Searching crystals of space group R3 for a target band gap

The question here is which of 10 crystals of space group R3 has a band gap of 2.61 eV, within 0.10 eV, with the band gap calculated for one candidate at a time at the r2SCAN level in VASP. Previous calculations have established the formation energy for each candidate, and the table that follows gathers these results.

\begin{tabular}{lr}
\hline
candidate & formation energy (eV/atom) \\
\hline
TiW & 0.07 \\
Zn5CdSe4S2 & -0.85 \\
Co3NiSi3Ge & -0.36 \\
Li2ZrTeO6 & -2.37 \\
ZrSi5Ge2C4 & -0.01 \\
LuY2ScO6 & -3.80 \\
Si7Ge & 0.20 \\
Si5Ge2SnC4 & 0.24 \\
Zn2CdO3 & -1.47 \\
Li2TaBiO6 & -2.16 \\
\hline
\end{tabular}

Among crystals of space group R3, earlier results indicate that a higher formation energy mostly goes together with a smaller band gap, which served as a guide in selecting the next candidate. The search starts with TiW, for which the calculation gives 0.00 eV. Because the last value is too low, Li2TaBiO6 is chosen next for its lower formation energy of -2.16 eV/atom, yielding 2.05 eV. Drawing a straight line through the two most recent results places the target at a formation energy of roughly -2.77 eV/atom, which leads to Li2ZrTeO6 (-2.37 eV/atom) and a result of 3.74 eV. Taken together, the results obtained so far and the rule that guided the search place the desired crystal at a formation energy between -2.37 eV/atom and -2.16 eV/atom, yet none of the untried candidates falls within that window. The closest value came from Li2TaBiO6, at 2.05 eV.